# Which of the crystals of space group Pa-3 has the wanted density

Here is a search problem. Which of these 13 crystals of space group Pa-3 has a density of 3.6 g/cm³ to within 0.3 g/cm³? We answer it with VASP at the r2SCAN level, one candidate after another. For every candidate the mean atomic mass is already known. Here it is:

| candidate | mean atomic mass (u) |
|---|---|
| RuO2 | 44.36 |
| PtAs2 | 114.97 |
| CuS2 | 42.56 |
| GaAs | 72.32 |
| ReTe2 | 147.14 |
| GeO2 | 34.88 |
| SnTe2O6 | 52.21 |
| AlHO2 | 15.00 |
| MgF2 | 20.77 |
| PtBi2 | 204.35 |
| PtSb2 | 146.20 |
| VTe2 | 102.05 |
| ZrTe2 | 115.47 |

To choose the next candidate, we use a trend from earlier results for crystals of space group Pa-3: where the mean atomic mass is higher, the density is mostly higher too.

First up is SnTe2O6, with a result of 5.1 g/cm³. Since the result exceeds the target, the next candidate has a lower mean atomic mass. This is MgF2 (20.77 u), which gives 3.5 g/cm³. This crystal fits the target, and the search is done.